The question for K2SnAs2S6 (P-3) is at which strain along [11-20] under uniaxial stress its minimum direct gap reaches 2.029 eV, within 0.004 eV. We answer it with r2SCAN calculations in VASP. Before these calculations, the structures were relaxed with a different method, PBEsol. The calculations can only be run at the following settings: -1.5, -0.75, 0, +0.75 and +1.5 %.

We start at 0 % and obtain 2.000 eV.
The result is too low, but from one point we cannot yet see the direction. A second run at −0.75 % gives 2.015 eV.
From a straight line through the two latest points, the target should lie near −1.45 %. The closest setting available, −1.5 %, yields 2.030 eV.
The search ends here after three runs. At −1.5 % the value is 2.030 eV, which meets the target.